This search asks at which strain along [0001] under uniaxial stress the volume per atom of WMoTe4 (P-6m2) reaches 24.132 Å³, within 0.030 Å³. PET-OMat-S+D3(BJ) calculations in UPET 0.3.1 answer it. Runs exist only at the following settings: -3.6, -2.4, -1.2 and 0 %.

The search begins at 0 %, which gives 24.327 Å³.
The value so far is too high. Since stretching a crystal usually gives it more volume, the search moves to −1.2 %, which gives 24.116 Å³.
With this result inside the tolerance, the search is complete.